Target: a volume per atom of 14.976 Å³ ± 0.020 Å³ for CoPd3Si3Ge (Pm). The setting varied is biaxial strain in the (001) plane, and each run is a PBE calculation in CP2K. The available settings are limited to -1, 0, +1 and +2 %.

The search begins at 0 %, which yields 14.680 Å³.

The value so far is too low. Since stretching a crystal usually gives it more volume, the next run used +2 %, which gave 14.968 Å³.

This meets the target within the tolerance, and the search finished after two runs.